# Ga2AsP (Cm): biaxial strain in the (100) plane required for a given density

For Ga2AsP (Cm), the density is to be brought to 4.772 g/cm³, within 0.009 g/cm³, by choice of biaxial strain in the (100) plane. Each run is a calculation with MACE-MPA-0 in MACE 0.3.16. The set of settings for which results can be obtained is limited to -3, -2, -1 and 0 %.

At 0 %, the first run yields 4.591 g/cm³. The last result is too low, and stretching a crystal usually lowers its density. Accordingly, -2 % is tried next. It yields 4.713 g/cm³. From the last two runs, a straight line puts the target near -3.0 %. Taking the closest setting, -3 %, gives 4.773 g/cm³. The tolerance is met, so no further run is needed.